Share of Co replaced by Fe as a control on the volume per atom of CoSn (P6/mmm)

We sought the share of Co replaced by Fe at which the volume per atom of CoSn (P6/mmm) reached 17.111 Å³ to within 0.040 Å³, using PBEsol calculations in VASP 6.6.1. Only the settings 0, 33.3, 66.7 and 100 % were accessible to the calculations.

A first run at 33.3 % gave 16.612 Å³.
Too low, with no direction known from one run: the next run was at 100 % and gave 17.116 Å³.
The value was within the tolerance, which ended the search.